### Finding the thickness of a film with (100) faces at which Si2C (Imm2) reaches a set surface energy

I want the thickness of a film with (100) faces at which Si2C (Imm2) has a surface energy of 1.513 J/m², to within 0.004 J/m². The runs are RPBE calculations in SIESTA. The settings available to me are 4.8, 6.4, 8 and 9.7 Å, and no others.

Run 1, at 9.7 Å, gives 1.409 J/m². Result of the first run too low, and that run used the extreme setting at its end of the range. So I can only move one way. 6.4 Å gives 1.511 J/m². That is inside the tolerance, and I need no further runs.